**Which biaxial strain in the (0001) plane gives Fe3Co4Ni2Si3 (P-3m1) the wanted in-plane stress**

The target was an in-plane stress of 2.4 GPa for Fe3Co4Ni2Si3 (P-3m1), within 0.7 GPa, reached by varying the biaxial strain in the (0001) plane. The calculations used PBE in the unnamed code. Runs were possible only at -2, -1, +1 and +2 %.

A first calculation at -2 % returned -7.6 GPa. The value so far was too low. Since more stretching needs more tensile stress, the next run used +1 %, which gave 2.7 GPa. This was close enough to 2.4 GPa to end the search. In total it took two runs. Interpolating between runs, exactly 2.4 GPa would have been reached at about +0.91 %.